The aim is to find the biaxial strain in the (001) plane for which PbTiO3 (P4mm) has a minimum optical phonon frequency of 95.9 cm⁻¹, with a tolerance of 0.6 cm⁻¹. Each run is a calculation with r2SCAN in the unnamed code. Keep in mind that runs exist for -2, -1, 0, +1 and +2 % only.

The first run, at +2 %, gives 89.0 cm⁻¹. The first run was made at an extreme setting, and the result was below the target. Only one side of the range is left to try. With +1 % the value is 95.8 cm⁻¹. This is within the tolerance, so the search stops here.